## Effect of strain along [001] under uniaxial stress on the maximum zone-centre phonon frequency without LO shift of YSc2InN4 (P2/m)

The aim is the strain along [001] under uniaxial stress giving YSc2InN4 (P2/m) a maximum zone-centre phonon frequency without LO shift of 598.80 cm⁻¹, within 0.40 cm⁻¹, found by PBE calculations in VASP. Results are available solely for -1, -0.5, 0, +0.5 and +1 %.

Run one, at 0 %, gives 594.69 cm⁻¹. This is too low, and the direction is not yet known, so a second run is made at −0.5 %, giving 596.76 cm⁻¹. A linear estimate places the target at about −0.99 %. The run at the nearest setting, −1 %, yields 599.03 cm⁻¹. The search ends at −1 %, where the value of 599.03 cm⁻¹ meets the target.